This search looked for the biaxial strain in the (10-10) plane at which Cu5AuSn6 (P-3m1) had a volume per atom of 20.1 Å³, within 0.1 Å³. All runs used PET-OMat-S in UPET 0.3.1. Runs could be carried out only at -1.5, 0, +1.5 and +3 %.

At +3 %, the first calculation gave 20.7 Å³. The value at that point was too high. Since stretching a crystal usually gives it more volume, the next run used +1.5 %, which gave 20.4 Å³.

From the last two runs, a linear estimate placed the target near 0.0 %. We used the closest available setting, 0 %, and obtained 20.1 Å³. This met the requirement, and no further runs were made.